Calculations with MACE-MPA-0 in MACE 0.3.16 are used to find the biaxial strain in the (10-10) plane for which Ba2LaTaO6 (R-3) attains a volume per atom of 16.76 Å³, to within 0.04 Å³. The settings considered here are restricted to -2.4, -1.2, 0, +1.2 and +2.4 %.

An initial run is made at -1.2 % and results in 16.42 Å³. It is known that stretching a crystal usually gives it more volume. With the current value too low, the calculation was therefore repeated at 0 %, which yielded 16.62 Å³. A straight line through the last two runs reaches the target at about +0.8 %. The nearest available setting, +1.2 %, gives 16.79 Å³. With this value, the target of 16.76 Å³ is met within the tolerance, so the search was ended after three runs.